The aim was to find the pressure for which the band gap of MgZnW2O8 (P2) equals 4.722 eV within 0.006 eV. All runs used B3LYP in VASP. The structures entering these calculations had been optimized with PBE. Calculations are available only at the following settings: 0, 4, 8 and 12 GPa.

The first run, at 8 GPa, gives 4.739 eV. This lies above the target. A second run at 0 GPa, needed to determine the direction of change, yields 4.678 eV. From a linear estimate based on the last two runs, the target should be reached near 5.8 GPa. The run at 4 GPa, the nearest available setting, gives 4.709 eV. Neither 4 GPa nor 8 GPa, although adjacent and bracketing the target of 4.722 eV, yields a result within the tolerance. The closest is obtained with 4 GPa, at 4.709 eV. A linear estimate between the two results gives about 5.7 GPa for the point at which the target would be met.